### Adjusting biaxial strain in the (100) plane to reach a chosen in-plane stress in MnFeNi2 (Pmmm)

Aim of this series: the biaxial strain in the (100) plane giving MnFeNi2 (Pmmm) an in-plane stress of 2.653 GPa within 0.500 GPa, found from runs with PET-OMat-S in UPET 0.3.1. Only the settings -2, -1, +1 and +2 % were available for runs.

A first calculation at -2 % gave -5.441 GPa.

The value so far was too low. Since more stretching needs more tensile stress, the next run used -1 %, on the side this pointed to, and gave -2.768 GPa.

A straight line through the last two runs reached the target at about +1.0 %. The nearest available setting was +1 %, which gave 2.655 GPa.

The search ended here, since the result was inside the tolerance. Total: three runs.